### How the thickness of a film with (11-20) faces controls the band gap of InCuO2 (R-3m)

We want the thickness of a film with (11-20) faces at which InCuO2 (R-3m) has a band gap of 0.34 eV, give or take 0.01 eV. To find it we run PBE calculations with GPAW 26.7.0. What we have to work with is a fixed set of settings, namely 5, 6.7, 8.4 and 10.1 Å.

The first run is at 8.4 Å, and it comes out at 0.22 eV. Too low, but one run alone doesn't show the direction, so we try 10.1 Å next and get 0.21 eV. That went the wrong way, so we switch to the other side, at 5 Å, and get 0.34 eV. That is within the tolerance of the target, so the search stops here.